Calculations in VASP with r2SCAN+rVV10 give the band gap of one candidate at a time. The search covers 10 crystals that contain selenium. The target is 1.00 eV, within 0.08 eV. All structures come from an earlier relaxation with HSE06+D3. For every candidate, the mean atomic mass is known in advance:

| candidate | structure | mean atomic mass (u) |
|---|---|---|
| SbAs3Se6 | Pmc2_1 | 82.0 |
| Sb2Se3 | Pnma | 96.1 |
| Se2C | Pbcn | 56.7 |
| Se2C | Cmce | 56.7 |
| SnSe2 | CdI2 type | 92.2 |
| Sb3As5Se12 | Pm | 84.4 |
| BiSbTe2Se | P2/m | 133.0 |
| Sb2TeSe2 | R3m | 105.8 |
| Mo4Se7S | R3m | 80.7 |
| Sb5As3Se12 | Pm | 89.1 |

We can use a trend here. Earlier results for crystals that contain selenium show that the band gap is mostly smaller where the mean atomic mass is higher. This points to the next candidate.

For SbAs3Se6, the first candidate, the calculation gives 0.62 eV.

The value is below the target. Next is Mo4Se7S, with a lower mean atomic mass of 80.7 u. It gives 1.05 eV.

This is within the tolerance. It is the crystal we were looking for.